Calculations with PBE in CP2K 2026.2 are used, one candidate at a time, to find which of 13 crystals that contain barium has a formation energy of -1.6623 eV/atom to within 0.1000 eV/atom. The table below lists the volume per atom of each candidate, taken from earlier calculations.

```
candidate           volume per atom (Å³)
BaTiO3 (P4mm)                     13.455
BaSn2PbO6 (P4/mmm)                14.703
BaAg4N2 (I4_1/amd)                19.849
Ba2CdOsO6 (Fm-3m)                 15.058
BaSrZrSnO6 (Pmm2)                 14.772
BaCa2P2 (Cmc2_1)                  29.493
BaPtSi (P2_13)                    25.385
BaSrZr2O6 (Pmn2_1)                14.872
Ba2SrTi3O9 (Cmmm)                 12.899
BaSr2Ti3O9 (Cmmm)                 12.605
BaSrCuTeO2 (P4mm)                 21.649
Ba2ZrTe4 (I4/mmm)                 39.651
BaSr3Pb4 (Cm)                     39.351
```

Earlier results for crystals that contain barium show that those with a larger volume per atom mostly have a higher formation energy. This guides the choice among the candidates.

1. For BaSr2Ti3O9, the first candidate, the formation energy comes out as -3.1294 eV/atom.
2. To bring the value up, the next candidate is BaPtSi, whose volume per atom is larger at 25.385 Å³. The result is -0.9327 eV/atom.
3. Linear estimation from the last two results gives a volume per atom of about 21.140 Å³. Of the remaining crystals, BaSrCuTeO2, at 21.649 Å³, lies nearest, and it yields -1.7023 eV/atom.

Since the result is close enough to the target of -1.6623 eV/atom, this is the crystal sought, found after three runs.